We look for the biaxial strain in the (001) plane at which ZnCd3S4 (P-43m) has a volume per atom of 24.37 Å³, within 0.02 Å³, using PET-OMat-S calculations in UPET 0.3.1. Calculations are available only at the following settings: -1, -0.5, 0, +0.5 and +1 %.

The search begins at 0 %, with a result of 24.54 Å³. The value so far is too high. Since stretching a crystal usually gives it more volume, the next run moves to -1 %, which gives 24.36 Å³. Here the result meets the tolerance, and the search ends. Exactly 24.37 Å³ would follow at about -0.944 %, interpolated between the runs.